The aim is to find the strain along [1-100] under uniaxial stress at which Ga3InSe2S2 (P3m1) has a minimum direct gap of 0.58 eV, to within 0.03 eV. I use LDA in SIESTA. The settings I can compute are limited to -3, -1.5, 0, +1.5 and +3 %.

The first run, at +1.5 %, gives 0.74 eV. That is too high, and one run does not show which way to go, so I try 0 %. It gives 0.87 eV.

The linear estimate from the last two runs is about +3.3 %. I run the closest setting, +3 %, and get 0.59 eV. This meets the target within the tolerance, which ends the search after three runs.